The question is which of 14 films with (100) faces reaches an ionisation energy of 7.7 eV, with a tolerance of 0.1 eV. PBEsol calculations in VASP test one candidate at a time.

Earlier calculations give the band gap of each candidate, as listed below.

```
candidate,crystal structure,film,band gap (eV)
Sr2ZrTiO6(100),I4/m,8.4 Å,2.94
AlGa4As3P2(100),I-4m2,3.9 Å,1.61
Zn5Se2S3(100),C2,13.0 Å,1.39
Cd4HgTe4Se(100),Imm2,9.1 Å,1.22
Tl2FeGeTe4(100),I-42m,8.2 Å,0.29
HfO2(100),rutile,9.6 Å,4.18
Hg5SeS4(100),I-4m2,6.3 Å,0.76
Ag5Br2Cl3(100),Immm,3.9 Å,2.28
Zn3CdHgSe5(100),Imm2,6.2 Å,1.22
Ga5SbP4(100),I-4m2,7.9 Å,0.47
CsTlP2S6(100),Imm2,7.1 Å,1.77
SrLaGaO4(100),I4mm,9.6 Å,2.60
Si2Sn(100),I-4m2,"6.1 Å, H-capped",0.90
Al3SbAs2(100),Imm2,8.3 Å,0.96
```

Earlier results for films with (100) faces show that those with a larger band gap mostly have a higher ionisation energy, and this guides the choice. The first candidate is Al3SbAs2(100), and its ionisation energy comes out as 5.2 eV. That is too low, so a crystal with a larger band gap comes next: HfO2(100), with 4.18 eV. It gives 7.7 eV. This crystal meets the target within the tolerance, which ends the search.